You wanted to know what strain along [0001] under uniaxial stress brings the volume per atom of Ti3V2Ge3 (P6_3/mcm) to 15.12 Å³, give or take 0.02 Å³. I ran PBE calculations in VASP 6.6.1 to find out. I should mention that I'm limited to -1.6, -0.8, 0, +0.8 and +1.6 %, and runs at any other setting aren't possible.

Starting at +1.6 %, I obtained 15.44 Å³. Because stretching a crystal usually gives it more volume, a value that is too high tells you which side of the range to search. I therefore went to 0 % and got 15.25 Å³.

Drawing a straight line through the last two results gives about -1.09 % for the target. The closest setting I could use was -0.8 %, and there the result was 15.16 Å³. The change was in the right direction, only too small. The next run, further on at -1.6 %, gave 15.06 Å³. So the search ends without a match. The target, 15.12 Å³, falls between the results for the neighbouring settings -1.6 % and -0.8 %, and neither is within the tolerance. The closest result is 15.16 Å³, for -0.8 %. On a straight line between the two, the target would be met at about -1.12 %.